# Searching over pressure for a target volume per atom in NbSbO4 (Cmmm)

The aim here is to find the pressure that gives NbSbO4 (Cmmm) a volume per atom of 12.4 Å³, within 0.1 Å³. I ran the calculations with PBEsol in the unnamed code. The available settings are 0, 4, 8 and 12 GPa. No runs are possible between or beyond these values.

I started at 0 GPa, which gave 13.3 Å³. At this point the result was too high. It is known that pressure lowers the volume per atom, and that told me which side to search on. The next setting was 8 GPa, with a result of 12.7 Å³. A linear estimate from the last two runs points to about 12.0 GPa. I used 12 GPa, the closest available setting, and it gave 12.4 Å³. Since this lies within the tolerance, no further runs were needed. The search took three runs in total.